Calculations with PBEsol in Quantum ESPRESSO 7.5 are used to find a suitable biaxial strain in the (001) plane for TaAlO4 (C2/m). The target is an effective electron mass of 1.19 mₑ. The tolerance is 0.01 mₑ. The available settings are limited to -3, -2, -1 and 0 %.

The search starts at 0 %. The result is 1.21 mₑ. The first run used the setting at one end of the range, and its value is too high. Only settings on one side of it remain. The next run uses -1 %. It gives 1.16 mₑ. The target of 1.19 mₑ lies between the results for -1 % and 0 %. These two settings are neighbours in the available range. Neither result is within the tolerance. The closest is 0 %, with 1.21 mₑ. A straight line between the two results reaches the target at about -0.4 %.